Which of 10 crystals of space group Pm has a band gap of 3.8 eV, within 0.1 eV? The band gap is calculated with PBE in GPAW, one candidate at a time. The crystal structures were relaxed beforehand with PBEsol.

The mean atomic mass is already known for each candidate:

```
candidate      mean atomic mass (u)
Hf2TiSiO8                        47
LiScNbAlO6                       27
Al4AsPN2                         30
MnAl5Co2AuPt                     70
GaIn2SbAsP                       88
Hf3Si3N8                         52
Hf2GeN4                          69
Ga3In3Sb3As2P                    92
Hf3SiGe2N8                       59
Mg2Ge5SnO8                       41
```

The candidates are crystals of space group Pm. Earlier results for crystals of space group Pm indicate that a higher mean atomic mass mostly comes with a smaller band gap, and this guides which candidate is tried.

Mg2Ge5SnO8 comes first and gives 1.1 eV. The result falls short of the target. Next is LiScNbAlO6, whose mean atomic mass is lower at 27 u, and it gives 3.8 eV. The value lies within the tolerance, so this crystal is the answer to the search.